A formation energy of 0.44 eV/atom, within 0.10 eV/atom, is the target. The 12 candidates are crystals that contain manganese, and each is calculated individually with PBEsol in VASP.

The mean nearest-neighbour distance of each candidate is known from earlier calculations. The following table lists these values.

| candidate | mean nearest-neighbour distance (Å) |
|---|---|
| Mn2CuSe2S (P3m1) | 2.49 |
| MnAl2O4 (spinel) | 1.94 |
| Na2LiMnF6 (Fm-3m) | 2.08 |
| MnAg (CsCl type) | 2.74 |
| LaEuMn2O6 (P4/mmm) | 2.06 |
| SrMnO3 (C222_1) | 1.99 |
| VMnP2Br2 (Pm) | 2.32 |
| MnFeAs (P-62m) | 2.39 |
| Mn3GaN (Pm-3m) | 2.02 |
| MnCoNiPt (P4mm) | 2.51 |
| MnMoAsP (P3m1) | 2.36 |
| MnCoTe2 (Pmma) | 2.59 |

The choice of candidates rests on earlier results for crystals that contain manganese. In these, the formation energy is mostly higher where the mean nearest-neighbour distance is larger. The search starts with SrMnO3, which gives -2.39 eV/atom. A result that is too low calls for a larger mean nearest-neighbour distance. The candidate MnCoTe2 has 2.59 Å. It yields -0.06 eV/atom. A straight line through the last two points indicates a mean nearest-neighbour distance of about 2.72 Å, and MnAg, whose mean nearest-neighbour distance of 2.74 Å is the nearest among the rest, returns 0.40 eV/atom. With this result, the target of 0.44 eV/atom is met within the tolerance. The crystal sought has thus been found.